Screening crystals of space group P-4m2 for a target Debye temperature

The question is which of 16 crystals of space group P-4m2 has a Debye temperature of 228 K, to within 20 K. Candidates are calculated one after the other with PET-MAD-S 1.6 in UPET.

Earlier calculations give the volume per atom of each candidate. The values are listed below.

| candidate | volume per atom (Å³) |
|---|---|
| Al3Ga3Cu2 | 14.8 |
| NaCuSnN2 | 15.4 |
| PtIrMo6 | 15.4 |
| GaInN2 | 13.4 |
| Zn6Te5S | 26.9 |
| Al3Ga3Ag2 | 16.5 |
| Al2SbP | 24.7 |
| HfSiC2 | 12.9 |
| YAlN2 | 14.0 |
| InAlN2 | 12.8 |
| Ge3Sn | 26.0 |
| Si2GeC | 14.9 |
| In2SbN | 23.8 |
| NaHfCuN2 | 15.5 |
| GaInSb2 | 31.9 |
| Hg6Te5S | 33.8 |

In crystals of space group P-4m2, the Debye temperature and the volume per atom have mostly varied in opposite directions in earlier results. The search relies on this tendency when choosing candidates. First, Si2GeC is examined. Its Debye temperature is 583 K. The value exceeds the target, so the search moves to a larger volume per atom. The next candidate, Hg6Te5S, has 33.8 Å³. It yields 134 K. A linear estimate based on the two most recent results suggests a volume per atom of about 29.8 Å³. The nearest remaining crystal is GaInSb2, whose volume per atom is 31.9 Å³. It gives 217 K. This is the crystal that was looked for. No further candidate needs to be examined.